**Solution: a crystal among crystals of space group Amm2 that contain phosphorus with a set mean nearest-neighbour distance**

We search 11 crystals of space group Amm2 that contain phosphorus for a mean nearest-neighbour distance of 2.40 Å, allowing 0.03 Å. The candidates are calculated one after another with PBE, using VASP 6.6.1. Below, each candidate is listed with its mean atomic mass, which is known beforehand.

```
candidate    mean atomic mass (u)
SnPN3                       38.34
AlB3Sb2P2                   45.61
AlGa3Bi2P2                  89.51
Hf3CoNi2P3                  89.41
Ga4Sb3P                     84.39
La2Be3As2P2                 57.41
AlB3SbP3                    34.26
Ba4Bi2PN                   126.53
AlGa3AsP3                   50.50
K4Ag2AsP                    59.75
Ga2In2AsP3                  67.12
```

For crystals of space group Amm2 that contain phosphorus, earlier results show that mean atomic mass and mean nearest-neighbour distance mostly rise together: a higher mean atomic mass usually means a larger mean nearest-neighbour distance. The choice follows from this. We begin with AlB3Sb2P2. Its mean nearest-neighbour distance comes out as 2.14 Å. The result is below the target. We therefore turn to a crystal with a higher mean atomic mass, namely Ga2In2AsP3 (67.12 u), and obtain 2.46 Å. The linear estimate from the last two results is a mean atomic mass of about 63.09 u. Of the crystals left, K4Ag2AsP, at 59.75 u, is nearest, and it gives 2.95 Å. The rule of thumb fails for K4Ag2AsP, whose result moved away from the target. So the mean atomic mass is not the whole story. We continue the search. To bring the value down, we pick a crystal whose mean atomic mass is lower: AlGa3AsP3, at 50.50 u. The result is 2.39 Å. The search is therefore complete after four runs, and this crystal is the answer.